I want to find the number of layers at which BeCl2 (CdI2 type) has a minimum direct gap of 7.73 eV, within 0.01 eV. For this I use HSE06@PBE in GPAW 26.7.0. These values rest on structures that had already been relaxed, using PBE+D3(BJ) rather than the present method. For this question I work with the settings 1, 2, 3 and 4 layers only, because those are the ones at which a run can be done.

The first run, at 4 layers, gives 7.65 eV. Since the first run sat at the edge of the range and fell short, I can only move in one direction. I take 2 layers and obtain 7.69 eV.

Right direction, too small a step. Moving on to 1 layer, I find 7.73 eV. This is close enough. The answer is 1 layer, where the value is 7.73 eV.